For AlInO3 (P6_3/mmc), the mean nearest-neighbour distance depends on pressure. The aim is a value of 1.952 Å, within 0.001 Å. The calculations are done with PET-OMat-S in UPET 0.3.1. The settings at which a calculation may be performed are restricted to 0, 1.5, 3 and 4.5 GPa.

Start at 0 GPa. The result is 1.958 Å.

So far the result was too high. It is known that pressure usually brings the atoms closer together. That pointed to 3 GPa as the next setting. The run gave 1.947 Å.

Draw a straight line through the last two results. It meets the target near 1.6 GPa. The closest setting is 1.5 GPa, which gives 1.952 Å.

The result 1.952 Å at 1.5 GPa is close enough to 1.952 Å. It took three runs to get there.